Which share of Sc replaced by Pb gives ScSe (rock salt) a bulk modulus of 66.24 GPa, to within 2.00 GPa? Calculations with PBEsol in VASP are used to find out. Consider only 0, 25, 50, 75 and 100 %, since runs at any other setting are not possible here.

We begin at 75 % and obtain 58.34 GPa. This is too low. One run does not show which direction raises the value, so a second run is made at 50 %. It gives 65.66 GPa. Since this agrees with the target 66.24 GPa within the tolerance, the search stops here.